We search 10 elemental crystals for a Debye temperature of 440.44 K, with a tolerance of 9.00 K. Candidates are calculated one by one using optB88-vdW in VASP. For each candidate the volume per atom is already known from previous calculations, as shown below.

<table>
<tr><th>candidate</th><th>volume per atom (Å³)</th></tr>
<tr><td>Si (diamond)</td><td>20.442</td></tr>
<tr><td>Ti (fcc)</td><td>17.004</td></tr>
<tr><td>Fe (bcc)</td><td>11.227</td></tr>
<tr><td>Te (P3_121)</td><td>34.701</td></tr>
<tr><td>Pd (fcc)</td><td>15.241</td></tr>
<tr><td>Mo (bcc)</td><td>15.835</td></tr>
<tr><td>Ge (P6_3/mmc)</td><td>24.348</td></tr>
<tr><td>Rh (fcc)</td><td>14.046</td></tr>
<tr><td>Al (fcc)</td><td>16.641</td></tr>
<tr><td>Co (fcc)</td><td>10.781</td></tr>
</table>

Earlier results for elemental crystals show that those with a larger volume per atom mostly have a lower Debye temperature. This guides the choice of the next candidate. The search begins with Al, which gives 351.86 K. The value is too low. Fe, with a smaller volume per atom of 11.227 Å³, comes next and gives 487.29 K. The last two results, joined by a straight line, point to a volume per atom near 13.100 Å³. Running Rh, whose volume per atom of 14.046 Å³ is the nearest among those left, gives 479.62 K. We need a lower value and therefore a larger volume per atom. The next candidate, Mo (15.835 Å³), yields 446.35 K. This crystal meets the target of 440.44 K, and the search stops here.